## Finding a crystal with a set minimum direct gap among crystals that contain hydrogen

Which of 9 crystals that contain hydrogen reaches a minimum direct gap of 4.55 eV, within 0.10 eV? We answer this with PBE+D3(BJ) in CP2K, calculating one candidate at a time. Earlier calculations give the formation energy of each candidate, listed below.

| candidate | formation energy (eV/atom) |
|---|---|
| AlHO2 (Pmn2_1) | -2.3475 |
| LiHO (P4/nmm) | -1.6081 |
| LiBiH4O4 (P2/m) | -1.1691 |
| Li2HIO (Pnma) | -1.5632 |
| Li2HN (R3m) | -0.5227 |
| NaH (rock salt) | -0.2674 |
| Ba2SnPbH8 (P4mm) | -0.1717 |
| NaMgHI2 (P2/m) | -0.9502 |
| AlHO2 (Pnnm) | -2.3419 |

In earlier results, crystals that contain hydrogen whose formation energy is higher mostly show a minimum direct gap that is smaller. The choice of candidates relies on this.

Ba2SnPbH8 comes first and gives a minimum direct gap of 0.17 eV. The result falls short of the target. We pick AlHO2 (Pnnm), with a lower formation energy of -2.3419 eV/atom, and obtain 6.14 eV. A linear estimate through the last two results gives a formation energy of about -1.7639 eV/atom for the target. LiHO, at -1.6081 eV/atom, comes closest among those left and yields 4.35 eV. The results so far and the search rule suggest that the wanted crystal should have a formation energy between -2.3419 eV/atom and -1.6081 eV/atom. No untried candidate falls in this range, so the search stops here. Across three runs, the closest value is 4.35 eV, for LiHO.